# Finding the biaxial strain in the (001) plane that gives HoGa3Cd2Co (P-4m2) a chosen maximum atomic spin moment

Problem: find the biaxial strain in the (001) plane for which the calculated maximum atomic spin moment of HoGa3Cd2Co (P-4m2) lies within 0.01 μB of 3.62 μB. Method: PBE, in VASP. Only the following settings are available for runs: -3, -1.5, 0, +1.5 and +3 %.

Starting at 0 %, we find 3.58 μB. The value is below the target. With only one run we do not yet know the direction, so we try +1.5 % and obtain 3.57 μB. We moved away from the target, so the next run is at -1.5 %, on the opposite side. It gives 3.59 μB. The change was in the right direction but too small. Going further, to -3 %, we find 3.62 μB. That is within the tolerance, and the search is complete.